Finding the biaxial strain in the (010) plane that sets the in-plane stress of TiSi (Cmmm)

This search determines the biaxial strain in the (010) plane that brings the in-plane stress of TiSi (Cmmm) to 2.7 GPa (tolerance 0.3 GPa). Each run is an AM05 calculation in VASP. Runs are available only at -1.6, -0.8, +0.8 and +1.6 %.

A first calculation at −0.8 % yields −2.1 GPa. The result so far is too low. Since more stretching needs more tensile stress, the next run uses +0.8 %, which gives 1.6 GPa. From the last two runs, a straight line places the target at roughly +1.28 %, so the nearest available setting, +1.6 %, is run next and gives 2.7 GPa. The value falls inside the tolerance, and the search ends here.